What we set out to find was the thickness of a film with (10-10) faces that brought the ionisation energy of CdTe (wurtzite) to 5.294 eV within 0.004 eV, using PBE calculations in Quantum ESPRESSO 7.5. Only the settings 4, 8.1, 12.1 and 16.2 Å are admissible for the calculations.

To begin with we ran at 4 Å, and the result was 5.368 eV. That first run, at the outermost setting, gave a value that was too high. Nothing lay past it, so we went the other way to 8.1 Å, and the result was 5.325 eV.

We were moving the right way without getting there yet, so we pushed on to 12.1 Å and got 5.294 eV. That was within the tolerance, so we stopped there.